### Finding the biaxial strain in the (0001) plane that gives Ti4CrN3 (P6_3/mmc) a chosen maximum atomic spin moment

For Ti4CrN3 (P6_3/mmc), we search for the biaxial strain in the (0001) plane that brings the maximum atomic spin moment to 2.24 μB, accepting any result within 0.02 μB. All runs use PBEsol in Quantum ESPRESSO. Runs are available at -1, -0.5, 0, +0.5 and +1 % and at no other settings.

The search opens with a run at -0.5 %, which gives 2.07 μB. That is below the target. To learn which way to go we need a second point, and at 0 % the result is 2.17 μB. The linear estimate from the last two runs is about +0.35 %. The nearest setting we can use is +0.5 %, and it gives 2.23 μB. With this result inside the tolerance, we stop after three runs.